At which pressure does the mean nearest-neighbour distance of In2SbP (R3m) reach 2.598 Å, within 0.003 Å? I answer this question with calculations using PBEsol in GPAW. The available data are limited to the settings 0, 1, 2, 3 and 4 GPa.

The run at 4 GPa, with which I began, gives 2.561 Å. It is known that pressure usually brings the atoms closer together. With the current value too low, this points me towards 2 GPa, where the result is 2.585 Å. From the last two runs, a linear estimate puts the target at roughly 0.9 GPa. At 1 GPa, the nearest available setting, the result is 2.598 Å. With this result inside the tolerance, no further runs are needed. The search took three runs.